**Searching crystals with the wurtzite structure for a target estimated Vickers hardness**

The aim here is to find, among 12 crystals with the wurtzite structure, one with an estimated Vickers hardness of 6.0 GPa to within 0.5 GPa. Each candidate gets its own PET-OMAD-S calculation in UPET, one after the other. We already have the volume per atom for all candidates from earlier work, as follows.

```
candidate  volume per atom (Å³)
AlN                       10.47
AlP                       20.48
SnC                       15.94
GaP                       20.10
GaAs                      22.71
GeSn                      28.50
BAs                       13.65
SiGe                      21.19
GaSb                      28.50
AlSb                      29.12
InSb                      34.60
InAs                      28.27
```

Earlier results for crystals with the wurtzite structure show that those with a larger volume per atom mostly have a lower estimated Vickers hardness. We use this to guide the choice.

Our first calculation, for AlN, gives 17.7 GPa.

Too high. Going to a larger volume per atom, we tried InAs (28.27 Å³) and got 3.7 GPa.

The straight line through the last two results reaches the target at a volume per atom of about 25.35 Å³, so GaAs, with 22.71 Å³, is next. It comes out at 5.5 GPa.

This crystal meets the target of 6.0 GPa, which completes the search.